Here is our question. At which biaxial strain in its plane does the film height of TaWS4 (single layer) reach 3.153 Å, within 0.007 Å? We answer it with PBE calculations in GPAW. Keep in mind that only a few settings are available. They are -3, -1.5, 0, +1.5 and +3 %.

Let us start with −1.5 %. The result is 3.172 Å. The result is above the target. We do not yet know the direction to move. We try −3 % and get 3.210 Å.

This step made things worse. We try the opposite side instead, at 0 %. There we obtain 3.139 Å. We are left with two neighbouring settings, −1.5 % and 0 %. Their results enclose the target, 3.153 Å. Still, neither is close enough. The best we have is 0 %, which gives 3.139 Å. A linear estimate puts the target at about −0.6 %.